The biaxial strain in the (10-10) plane at which Si3Ge (P3m1) reaches a target volume per atom

We ask at which biaxial strain in the (10-10) plane the volume per atom of Si3Ge (P3m1) reaches 19.978 Å³, within 0.060 Å³. We answer this with LDA calculations in GPAW 26.7.0. Calculations are available only at -2, -1, 0, +1 and +2 %.

Our first run uses 0 % and returns 20.308 Å³. The result to date is too high. The next step follows from the fact that stretching a crystal usually gives it more volume. Setting -1 % gives 20.014 Å³. This is within the tolerance, so no further run is needed.